Here the search is over 13 crystals that contain molybdenum for a volume per atom of 8.545 Å³, allowing 0.300 Å³. The calculations are done one at a time with PET-OMAD-S in UPET 0.3.1. Each candidate's mean atomic mass is known beforehand and shown below.

| candidate | mean atomic mass (u) |
|---|---|
| Li2HfMoO6 (R3) | 38.4 |
| WMoO6 (P4mm) | 47.0 |
| MoN (zinc blende) | 55.0 |
| CrRe2MoO12 (I4/mmm) | 44.5 |
| Ta2MoB6 (R-3m) | 58.1 |
| Zr2MoC2N (P3m1) | 52.7 |
| Mo4Te3 (R-3m) | 109.5 |
| HfVMoC2 (R3m) | 69.9 |
| ZrTiMoN3 (I4mm) | 46.2 |
| TiTa4Mo5 (P4/mmm) | 125.1 |
| Ta2ReMoP4 (Pmm2) | 96.0 |
| Ta3WMo2 (Amm2) | 153.1 |
| MoB2 (P6/mmm) | 39.2 |

Among crystals that contain molybdenum, the earlier results show a trend: a higher mean atomic mass mostly comes with a larger volume per atom. This tells us where to look. Starting with Ta2ReMoP4, the calculated volume per atom is 14.634 Å³. That is too high, so the next candidate should have a lower mean atomic mass: MoB2, with 39.2 u. It gives 8.631 Å³. With this result the crystal counts as a match for 8.545 Å³, and no further candidates need to be checked.